The task is to find the biaxial strain in the (10-10) plane that gives Nb2CN (R-3m) an in-plane stress of 2.95 GPa. The result may differ from the target by 0.60 GPa. Each run uses PBEsol in Quantum ESPRESSO. Runs can be carried out at -1, -0.5, +0.5 and +1 % and at no other settings.

A first calculation at -1 % yields -6.49 GPa. The current value is too low. From physics, more stretching needs more tensile stress. The search therefore moves to +0.5 %. This run gives 3.00 GPa. That meets the target of 2.95 GPa. No further runs are needed. Exactly 2.95 GPa would lie at about +0.492 %. This follows from interpolating between the runs.